# Finding the strain along [0001] under uniaxial stress that gives Si3N4 (P6_3/m) a chosen volume per atom

Let me now determine at which strain along [0001] under uniaxial stress the volume per atom of Si3N4 (P6_3/m) equals 10.67 Å³ to within 0.01 Å³. I calculate it with PBE, running VASP 6.6.1. The runs I have available cover 0, +0.75, +1.5 and +2.25 % and nothing in between.

To start, I take 0 % and get 10.62 Å³. So far the result is too low, and I know that stretching a crystal usually gives it more volume. That points me to +1.5 %. It gives 10.72 Å³. If the value changed linearly, the target would be reached at about +0.75 %. The closest available setting is +0.75 %. It gives 10.67 Å³. That meets the target 10.67 Å³ within the tolerance, and I stop.

The next table gathers the runs described so far, listed in the order I ran them.

```
strain (%)  volume per atom (Å³)
0                          10.62
1.5                        10.72
0.75                       10.67
```